Target: a mean nearest-neighbour distance of 1.569 Å, within 0.020 Å, among 10 crystals that contain caesium. Candidates are computed in turn with PBEsol in VASP.

The table gives the known mean atomic mass for every candidate.

| candidate | structure | mean atomic mass (u) |
|---|---|---|
| Cs2SiTe4 | P-1 | 114.9 |
| CsCrCl3 | C2/m | 58.3 |
| Cs2GeSnI4Br2 | Pmmm | 112.5 |
| Cs4H4SeS3O16 | P1 | 34.5 |
| CsZnBi | P4/nmm | 135.8 |
| Cs4Cd3PbBr12 | Im-3m | 101.7 |
| CsRbZrI3Br3 | C2 | 103.3 |
| Cs2SI3Br3 | R3m | 102.0 |
| CsKSnCl6 | P4/nmm | 55.9 |
| CsKSe | half-Heusler | 83.7 |

Earlier results for crystals that contain caesium show that a higher mean atomic mass mostly goes with a larger mean nearest-neighbour distance, which guides the choice.

CsZnBi comes first. Its mean nearest-neighbour distance is 3.151 Å. This is too high. The next candidate should have a lower mean atomic mass. CsKSnCl6, at 55.9 u, gives 2.690 Å. To come down, the next choice is Cs4H4SeS3O16, whose mean atomic mass of 34.5 u is lower. It gives 1.582 Å. That matches the target of 1.569 Å, so this is the crystal sought, found after three runs.